Screening crystals that contain gallium by band gap

We look for a crystal with a band gap of 3.6 eV, within 0.1 eV. There are 11 crystals that contain gallium to choose from. Each candidate is calculated on its own, with PBE in CP2K. The structures used here come from an earlier relaxation with PBEsol, which is another method.

The table below lists the known mean atomic mass of each candidate.

| candidate | mean atomic mass (u) |
|---|---|
| ScHfGa2Mo2 (Amm2) | 92.47 |
| YGaO3 (R32) | 41.33 |
| Al3GaB2N6 (P3m1) | 21.36 |
| GaPd2 (P-62m) | 94.19 |
| GaIn6Te6Se (R3m) | 114.52 |
| Al2Ga3P5 (R3m) | 41.80 |
| La2ScGaO6 (Fm-3m) | 48.85 |
| Ga5In2N7 (I-4m2) | 48.31 |
| GaIn2Sb2As (Imm2) | 102.97 |
| AlGaIn2Se6 (Cm) | 80.02 |
| Ga7SbAs6 (R3m) | 75.67 |

We use a trend from earlier results. In crystals that contain gallium, a higher mean atomic mass usually comes with a smaller band gap.

Candidate 1 is Ga7SbAs6. We get a band gap of 0.0 eV. The result is too low. Next comes a crystal with a lower mean atomic mass. We take Al3GaB2N6 (21.36 u) and get 3.6 eV. This value is close enough to 3.6 eV. We have found our crystal.